This section concerns the pressure needed for the band gap of NaBr (rock salt) to reach 4.52 eV, within a tolerance of 0.02 eV. I ran PBE+D3 calculations in GPAW at successive settings. All calculations start from structures that I relaxed previously with r2SCAN. Calculations can be carried out only at the following settings: 0, 1.5, 3 and 4.5 GPa.

The first run, at 0 GPa, gave 4.17 eV. My first run, at an end of the range of settings, fell short of the target. With every remaining setting on one side of it, I continued with 1.5 GPa and obtained 4.36 eV. A linear estimate from the last two runs places the target near 2.8 GPa. I therefore ran at 3 GPa, the closest setting available, and obtained 4.52 eV. With this value inside the tolerance, I stopped the search after three runs in total.